Finding the strain along [001] under uniaxial stress that gives Ba3SrO4 (Pm-3m) a desired band gap

At which strain along [001] under uniaxial stress does the band gap of Ba3SrO4 (Pm-3m) come to 3.613 eV, within 0.007 eV? We settle this by calculations with HSE06@PBE in GPAW 26.7.0. The geometries used here come from an earlier relaxation with PBE. Calculations are available only at the following settings: 0, +1.5, +3 and +4.5 %.

The first run, at 0 %, gives 3.626 eV. Starting at the limit of the range, the first run gave too high a value. The remaining settings all lie on one side of it. Of these, +3 % comes next. Its run gives 3.560 eV. With the target enclosed by the results at 0 % and +3 %, we choose +1.5 % between them and obtain 3.591 eV. No available setting reaches the target of 3.613 eV within the tolerance. The neighbouring settings 0 % and +1.5 % give results on either side of the target, but both fall outside it. The closest is 0 %, with 3.626 eV. A straight line between the two results would reach the target at about +0.6 %.

For reference, all of the runs discussed so far are collected in the following table in the order in which they were made.

| strain (%) | band gap (eV) |
|---|---|
| 0 | 3.626 |
| 3 | 3.560 |
| 1.5 | 3.591 |